The target is a mean nearest-neighbour distance of 2.052 Å for BeS (wurtzite), within 0.002 Å. We calculate with PBEsol in GPAW to locate the thickness of a film with (10-10) faces that gives it. Runs are available at 8.9, 11.8, 14.8 and 17.7 Å and at no other setting.

Our first run uses 8.9 Å and returns 2.037 Å.

The opening run at the edge of the range returns a value below the target. That leaves settings on one side only, and 14.8 Å comes next, with a result of 2.062 Å.

The runs at 8.9 Å and 14.8 Å enclose the target. We choose 11.8 Å in between and obtain 2.053 Å.

The result lies within the tolerance, which ends the search after three runs.